# Finding the biaxial strain in the (0001) plane that gives RbBrO3 (R3m) its target strain normal to the plane

This search fixes the biaxial strain in the (0001) plane for which RbBrO3 (R3m) reaches a strain normal to the plane of 1.0 %, give or take 0.1 %. Calculations: r2SCAN, VASP 6.6.1. The setup allows runs at -1, -0.5, +0.5 and +1 % and at no other settings.

The run at −0.5 % gives 0.5 %.

So far the value is too low, and a crystal that is stretched in a plane usually gets thinner across it. This points to −1 % as the next setting. It gives 1.0 %. The value is close enough to 1.0 %, so the search closes after two runs.